Target: a volume per atom of 12.73 Å³ for RuBiO3 (R3c), to within 0.01 Å³, by varying the biaxial strain in the (0001) plane. Calculations were done with MACE-MPA-0 in MACE 0.3.16. Only -1.6, -0.8, 0, +0.8 and +1.6 % can be used as settings for the runs.

At 0 % the result is 12.78 Å³.

Stretching a crystal usually gives it more volume, as is well established. With the value too high, the search moves to -0.8 % and obtains 12.75 Å³.

From the last two runs, a linear estimate gives roughly -1.33 %. The run at -1.6 %, the closest available, yields 12.72 Å³.

This is close enough to 12.73 Å³, and the search ends after three runs.